EAM calculations in LAMMPS are used to find the biaxial strain in the (001) plane at which the density of Ta2W2Mo (I4mm) equals 16.39 g/cm³ to within 0.03 g/cm³. Runs are available at 0, +1, +2 and +3 % and at no other settings.

We begin at 0 % and obtain 16.54 g/cm³. The value obtained so far is too high. Since stretching a crystal usually lowers its density, the next run uses +1 %, which gives 16.37 g/cm³. With this result inside the tolerance, we stop after two runs.